### Biaxial strain in the (0001) plane required for a target in-plane stress of Mo4Se7S (P3m1)

The biaxial strain in the (0001) plane is sought at which Mo4Se7S (P3m1) has an in-plane stress of -1.69 GPa within 0.30 GPa. Each run is a SevenNet-l3i5+D3(BJ) calculation in SevenNet. Calculations are available only at -1.6, -0.8, +0.8 and +1.6 %.

At -1.6 %, the first result is -3.56 GPa. The value so far is too low. Since more stretching needs more tensile stress, the next setting is -0.8 %, which gives -1.73 GPa. The result is within the tolerance, so the search stops here, after two runs.